The goal here is to find, among 11 crystals of space group I4/mmm, a crystal with a Fermi velocity of 4.879 ×10⁵ m/s, within 0.300 ×10⁵ m/s. Each candidate is calculated separately with PBEsol+SOC in FLEUR MaX-R8.1. Before these calculations, the structures had been relaxed with another method, PBEsol. We already have the mean atomic mass for all candidates, as listed below.

```
candidate  mean atomic mass (u)
TaMo2                     124.3
Zr2Ag                      96.8
LiAg3                      82.6
NbNi3                      67.2
Sn                        118.7
NbAl3                      43.5
WMo2                      125.2
TiMo2                      79.9
Pt2Si                     139.4
NbPd3                     103.0
TiW2                      138.5
```

We can narrow the search with a trend seen in earlier results for crystals of space group I4/mmm: those with a higher mean atomic mass mostly also have a higher Fermi velocity.

A first calculation for Sn gives 14.944 ×10⁵ m/s.

Too high. The next choice is NbAl3, with a lower mean atomic mass of 43.5 u, and it yields 2.860 ×10⁵ m/s.

From a linear estimate, a mean atomic mass of about 56.1 u should hit the target. Of the remaining crystals, NbNi3 is closest at 67.2 u, and its result is 4.020 ×10⁵ m/s.

Drawing a straight line through the previous two points, the target should be near a mean atomic mass of 84.8 u. The nearest remaining candidate is LiAg3, at 82.6 u, which gives 10.680 ×10⁵ m/s.

The linear estimate from the last two results is a mean atomic mass of about 69.2 u. The closest remaining candidate is TiMo2, with 79.9 u, and it yields 4.989 ×10⁵ m/s.

That is close enough to 4.879 ×10⁵ m/s, and the search among the crystals is complete.